In this exercise we look among 9 films with (10-10) faces for one with a density of states near the Fermi level of 0.50 states/eV per atom, within 0.06 states/eV per atom. The density of states near the Fermi level is calculated for one candidate at a time with r2SCAN in the unnamed code.

For every candidate the mean nearest-neighbour distance is known from earlier calculations, and the table below summarises these values.

| candidate | crystal structure | film | mean nearest-neighbour distance (Å) |
|---|---|---|---|
| Ti2GaC(10-10) | P6_3/mmc | 5.3 Å | 2.22 |
| Ta5Nb10C6N9(10-10) | – | 7 Å, C at the surface | 2.15 |
| Zr4S3N(10-10) | – | 12 Å, N at the surface | 2.48 |
| Mn2ZnO6(10-10) | P-31m | 12.4 Å | 1.77 |
| Pd(10-10) | hcp | 4.8 Å | 2.69 |
| Nb2Al3Cu(10-10) | P6_3/mmc | 13.3 Å | 2.60 |
| LiC6(10-10) | P6/mmm | 3.7 Å | 1.46 |
| Cu3Ge(10-10) | P6_3/mmc | 13.6 Å | 2.53 |
| Ti3Sn(10-10) | P6_3/mmc | 5.1 Å | 2.75 |

We can guide the search with a trend seen in earlier results for films with (10-10) faces: where the mean nearest-neighbour distance is larger, the density of states near the Fermi level is mostly higher as well.

We start with Ti2GaC(10-10), whose density of states near the Fermi level comes out as 0.83 states/eV per atom.

Because the value is above the target, we look for a smaller mean nearest-neighbour distance and take Mn2ZnO6(10-10) (1.77 Å). Its result is 0.25 states/eV per atom.

Too low. A crystal with a larger mean nearest-neighbour distance should bring us closer, so we try Ta5Nb10C6N9(10-10) with 2.15 Å, which gives 0.53 states/eV per atom.

This is the crystal we wanted, found after three runs.